### Finding the biaxial strain in the (001) plane that gives MgSiO3 (C2/m) a chosen volume per atom

Calculations with MACE-MPA-0 in MACE 0.3.16 are used to find the biaxial strain in the (001) plane at which the volume per atom of MgSiO3 (C2/m) comes to 9.541 Å³, within 0.020 Å³. For this question the available settings are -1, 0, +1 and +2 %. No other values can be computed.

The first run, at 0 %, gives 9.432 Å³. It is known that stretching a crystal usually gives it more volume. As the value obtained so far is too low, the search moves to +1 %, and the result there is 9.537 Å³. This meets the target of 9.541 Å³ within the tolerance, and no further runs are needed.